Calculations with r2SCAN, carried out in VASP for one candidate after another, are used to find which of 10 crystals that contain hafnium has a minimum direct gap of 3.62 eV within 0.08 eV.

Each candidate has a mean nearest-neighbour distance known from earlier calculations. These values appear in the following table.

```
candidate,structure,mean nearest-neighbour distance (Å)
HfSnO4,I4_1md,2.0664
ZrHf2SiO8,P2,1.9078
Hf2SeN2,P-3m1,2.2773
Sr2HfTiO6,Amm2,2.0907
HfSiO4,I-4m2,1.8251
Hf2TiSiO8,Cmm2,1.8910
Hf2TiSnO8,I-42m,1.9711
BaHfSn2O7,Imma,2.1021
Sr3HfPb2O9,Cmmm,2.2152
HfSnO4,P2_1/m,2.0336
```

Within crystals that contain hafnium, earlier results show the minimum direct gap mostly falling as the mean nearest-neighbour distance rises, so that a larger mean nearest-neighbour distance points to a smaller minimum direct gap. This guides the selection. For Sr2HfTiO6, the first candidate, the calculation gives 3.33 eV. Below the target as it is, this result calls for a crystal with a smaller mean nearest-neighbour distance. The choice falls on HfSnO4 (P2_1/m), with 2.0336 Å, which gives 3.60 eV. Here the target of 3.62 eV is met, and the crystal in question has been found after two runs.